The aim is the biaxial strain in the (10-10) plane at which Cu6PtRh (P-6m2) has a strain normal to the plane of −1.396 %, to within 0.200 %. Calculations use PBE in GPAW. Only the settings -2, -1, +1 and +2 % are available for calculation, and no values in between can be run.

First, +2 %: the run gives −2.455 %. It is known that a crystal that is stretched in a plane usually gets thinner across it. Because the current value is too low, the next run used +1 % and obtained −1.268 %. Since the result is within the tolerance, the search ends.